The search covers 10 crystals that contain niobium. The goal is a product of resistivity and mean free path of 9.270 ×10⁻¹⁶ Ω m², within 0.300 ×10⁻¹⁶ Ω m². One by one, candidates get a PBEsol calculation in VASP.

Earlier calculations give the Fermi velocity of each candidate. The table lists them.

```
candidate,mean Fermi velocity (×10⁵ m/s)
ZrNbSi2 (R-3m),3.8
NbPtIrRu (P4mm),4.0
NbMoSiC (P3m1),2.8
NbWMo2 (C2/m),7.5
NbW (CsCl type),8.4
Nb2Ru (I4/mmm),4.1
TiNb (CsCl type),4.0
NbFe3 (Fm-3m),3.4
TiNbGe (P3m1),3.0
NbVN2 (P3m1),2.7
```

For crystals that contain niobium, earlier results point one way. When the Fermi velocity is higher, the product of resistivity and mean free path is mostly smaller. That helps decide which candidate to try.

The first candidate is TiNbGe. Its product of resistivity and mean free path comes out at 14.556 ×10⁻¹⁶ Ω m². That is too high. So the next crystal should have a higher Fermi velocity. We pick Nb2Ru, with 4.1 ×10⁵ m/s. It gives 8.067 ×10⁻¹⁶ Ω m². To bring the value up, we need a lower Fermi velocity. NbFe3 has 3.4 ×10⁵ m/s and gives 15.463 ×10⁻¹⁶ Ω m². To bring the value down, we need a higher Fermi velocity. NbPtIrRu has 4.0 ×10⁵ m/s and gives 9.477 ×10⁻¹⁶ Ω m². This is the crystal the search was looking for.